### Locating the share of O replaced by S at which SiGeO4 (I-4) attains a given mean nearest-neighbour distance

To establish the share of O replaced by S that gives SiGeO4 (I-4) a mean nearest-neighbour distance of 1.649 Å (tolerance 0.030 Å), a series of PBE calculations was performed with CP2K 2026.2. Runs are available at 0, 25, 50, 75 and 100 % and at no other settings.

At 25 %, the initial run gave a value of 1.748 Å. With the value too high and only one run available, the direction was uncertain, so a second calculation was carried out at 50 %. It gave 1.841 Å. Since the change was in the wrong direction, the next run was placed on the other side, at 0 %, which yielded 1.659 Å. With this value inside the tolerance, the search was concluded.